Finding a crystal with a wanted substitution energy among antimony-doped crystals

Using PET-OMat-S+D3(BJ) in UPET 0.3.1, we calculate the substitution energy of 13 antimony-doped crystals one at a time until we find one at 1.15 eV, within 0.20 eV.

We start from the change in volume per atom of each candidate, which earlier calculations provide:

| candidate | crystal structure | defect | change in volume (%) |
|---|---|---|---|
| WMo3Se3S5 | Cm | Sb-doped, cell of 24 atoms | 3.3 |
| ZrTiO4 | I-4m2 | Sb-doped, cell of 30 atoms | 2.0 |
| Ge2SnO6 | C2/c | Sb-doped, cell of 36 atoms | 1.0 |
| ZrSnSeS3 | P3m1 | Sb-doped, cell of 24 atoms | 0.3 |
| Mo4TeSe4S3 | Cm | Sb-doped, cell of 24 atoms | 1.1 |
| Hf3SeS5 | P3m1 | Sb-doped, cell of 36 atoms | 1.0 |
| Sc2S3 | Fddd | Sb-doped, cell of 40 atoms | 1.0 |
| MgTe | wurtzite | Sb-doped, cell of 36 atoms | 0.3 |
| W2TeSe3 | P3m1 | Sb-doped, cell of 24 atoms | −0.3 |
| In2SeS | Pm | Sb-doped, cell of 32 atoms | 2.1 |
| TiSn2Se5S | P3m1 | Sb-doped, cell of 36 atoms | 0.5 |
| WMo2Se3S3 | Cm | Sb-doped, cell of 27 atoms | 0.6 |
| CdTe | P3_121 | Sb-doped, cell of 24 atoms | −0.2 |

A useful guide comes from earlier results for antimony-doped crystals: where the change in volume per atom is larger, the substitution energy is mostly higher as well. The search begins with Sb-doped Mo4TeSe4S3, with a substitution energy of 1.56 eV. Too high. We therefore moved to a smaller change in volume per atom and took Sb-doped Ge2SnO6, with 1.0 %. It yields 1.55 eV. That is too high, so the next candidate should have a smaller change in volume per atom. We chose Sb-doped WMo2Se3S3, whose change in volume per atom is 0.6 %, and it gives 1.45 eV. Since the value is too high, we picked Sb-doped TiSn2Se5S, which has a smaller change in volume per atom of 0.5 %. The result is 1.41 eV. The target lies lower, so we went to a crystal with a smaller change in volume per atom: Sb-doped ZrSnSeS3, at 0.3 %, which gives 1.02 eV. This crystal meets the target within the tolerance, so no further candidates were needed after five runs.